## Finding the thickness of a film with (001) faces for a target mean nearest-neighbour distance in HfC (rock salt)

This search concerns HfC (rock salt) and its mean nearest-neighbour distance. The target is 2.279 Å, with a tolerance of 0.002 Å. The setting to vary is the thickness of a film with (001) faces, and the runs use PET-OMat-S in UPET 0.3.1. Calculations are available only at 4.7, 7, 9.3 and 11.6 Å.

The first setting tried is 9.3 Å. The calculation gives 2.274 Å.

The result is below the target. A single run gives no direction. So a second run follows at 7 Å, and it gives 2.271 Å.

That step led away from the target. The next setting, 11.6 Å, lies on the other side. It yields 2.280 Å.

This is within the tolerance of the target. The search stops here.